For NiB (Cmcm), the aim is a volume per atom of 7.70 Å³, within 0.01 Å³, and the biaxial strain in the (100) plane needed for it is sought through calculations with PBEsol in the unnamed code. Runs could be performed at -2.4, -1.6, -0.8 and 0 % and at no other settings.

At 0 %, the first run yields 7.84 Å³. The value so far was too high. Since stretching a crystal usually gives it more volume, the next run moved to -1.6 %, which gave 7.74 Å³. Drawing a straight line through the last two results puts the target near -2.24 %, so the next run is at -2.4 %, the closest setting available. It gives 7.68 Å³. In the end, none of the available settings is suitable. The target of 7.70 Å³ sits between the results of -2.4 % and -1.6 %, neither of which is close enough. The best available is -2.4 %, at 7.68 Å³, while linear interpolation points to about -2.13 %.